**Screening crystals of space group C2 by effective hole mass**

This search covers 11 crystals of space group C2. The target is an effective hole mass of 2.40 mₑ, within 0.09 mₑ. We run r2SCAN+rVV10 in VASP 6.6.1 for one candidate at a time.

The table below shows the band gap for each candidate. These values come from earlier calculations.

```json
[
  {"candidate": "ScInSi2O7", "band gap (eV)": 4.28},
  {"candidate": "K2TaNbO6", "band gap (eV)": 4.23},
  {"candidate": "CdGe2SnO7", "band gap (eV)": 2.58},
  {"candidate": "Na2TaNbO6", "band gap (eV)": 4.32},
  {"candidate": "Hg3SeS2", "band gap (eV)": 1.28},
  {"candidate": "Si2SnO6", "band gap (eV)": 4.03},
  {"candidate": "Si11Ge", "band gap (eV)": 0.73},
  {"candidate": "Sc3Al2InN6", "band gap (eV)": 1.71},
  {"candidate": "MgSnP2S6", "band gap (eV)": 1.82},
  {"candidate": "Si11Sn", "band gap (eV)": 0.65},
  {"candidate": "Si11C", "band gap (eV)": 0.50}
]
```

Earlier results for crystals of space group C2 show a pattern. Those with a larger band gap mostly have a larger effective hole mass. This guides our choice.

The search begins with Si11Ge, which gives 0.21 mₑ. The result is too low, so we go to a larger band gap. The next candidate is Si2SnO6 (band gap 4.03 eV). We get 2.86 mₑ. Too high. We move to a smaller band gap and choose CdGe2SnO7, whose band gap is 2.58 eV. The result is 2.33 mₑ. So this crystal is the one we wanted. We stop.